Aim: find the biaxial strain in the (100) plane at which AlInCu2O4 (P2/m) has a density of 5.667 g/cm³, within 0.005 g/cm³. Calculations with SevenNet-l3i5 in SevenNet. Only the following settings are open for runs: -1, -0.5, 0, +0.5 and +1 %.

At 0 % the first run gives 5.694 g/cm³. The value is too high. Stretching a crystal usually lowers its density, so the search moves to +1 %, which gives 5.641 g/cm³. The last two runs, joined by a straight line, put the target near +0.51 %. At +0.5 %, the nearest setting, the result is 5.668 g/cm³. The target was 5.667 g/cm³, and this result is within tolerance. Done.